The aim is to identify, among 11 crystals that contain silicon, a crystal with a band gap within 0.20 eV of 1.07 eV. The band gap is obtained with PBEsol+D3(BJ) in GPAW for a single candidate at a time. These calculations start from structures that had been relaxed with PBEsol.

Known in advance for all candidates is the mean atomic mass, as listed here:

```
candidate,mean atomic mass (u)
Si2GeN4 (Imma),26.40
SiO2 (P1),20.03
Cd2SiSnO6 (R3),46.76
Si2PbC3 (P6_3mc),49.90
SiGe4SnN8 (R3m),39.24
ZnSiN2 (R-3m),30.37
SiGeO4 (P2_12_12),27.45
SiGeO4 (P-42_1m),27.45
SiGeSn2O8 (Cmm2),38.84
SiO2 (Imma),20.03
MgAg2SiTe4 (I-42m),97.32
```

The selection is guided by a trend found earlier for crystals that contain silicon: those with a higher mean atomic mass tend to have a smaller band gap.

ZnSiN2 is calculated first and gives 2.24 eV.

This is too high, so a crystal with a higher mean atomic mass is taken next: Cd2SiSnO6, whose mean atomic mass is 46.76 u. It gives 1.60 eV.

Since the value is too high, Si2PbC3 is calculated next, its mean atomic mass (49.90 u) being higher. The result is 0.43 eV.

The search ends without a match. From the results so far and the rule that guided the search, the wanted crystal should have a mean atomic mass between 46.76 u and 49.90 u. None of the untried candidates falls in that range. The closest result was that of Cd2SiSnO6, at 1.60 eV.